The task: find the biaxial strain in the (001) plane at which SrFeO2 (P4/mmm) has a Fermi velocity of 3.225 ×10⁵ m/s, within 0.010 ×10⁵ m/s. We use PBE in GPAW 26.7.0 for each run. Before these calculations, the structures had been relaxed with PBEsol. The calculations can be done at 0, +0.8, +1.6 and +2.4 %. No other settings are available.

First run: at 0 %, we get 3.529 ×10⁵ m/s. The first run sat at one end of the settings, and the value was too high. There is nowhere to go but the other way. So the next run uses +0.8 %, which gives 3.424 ×10⁵ m/s.

From the last two runs, a linear estimate puts the target at about +2.32 %. We take +2.4 %, the closest available. It gives 3.230 ×10⁵ m/s. The search ends here, after three runs, since this result meets the target within the tolerance.

Here are all the runs from above, in the order in which they were done.

| strain (%) | mean Fermi velocity (×10⁵ m/s) |
|---|---|
| 0 | 3.529 |
| 0.8 | 3.424 |
| 2.4 | 3.230 |